This search aimed to find the strain along [11-20] under uniaxial stress that brings the volume per atom of CdHgS2 (P3m1) to 24.87 Å³, within 0.02 Å³. All runs used Stillinger-Weber in LAMMPS. Calculations could be set up at -2, -1, 0, +1 and +2 % and at no other settings.

The search began at 0 %. The result was 24.98 Å³. Because stretching a crystal usually gives it more volume and the last result was too high, the next setting followed directly: −1 %. Its run gave 24.87 Å³. The run at −1 % gave 24.87 Å³, which met the target of 24.87 Å³. The search took two runs.